At what biaxial strain in the (0001) plane does the mean nearest-neighbour distance of PtSe2 (CdI2 type) come to 2.5265 Å (within 0.0010 Å)? To find out, we ran r2SCAN+D3(BJ) calculations in VASP. Only a fixed set of settings is available for runs, namely 0, +0.75, +1.5 and +2.25 %.

The first result, at +2.25 %, is 2.5337 Å. The value so far is too high. Since stretching a crystal usually moves its atoms apart, the next setting to try is +0.75 %, and it gives 2.5203 Å. The last two runs, joined by a straight line, point to about +1.44 %. So we take +1.5 %, the closest available setting, which gives 2.5268 Å. The target of 2.5265 Å is met within the tolerance, and the search ends here.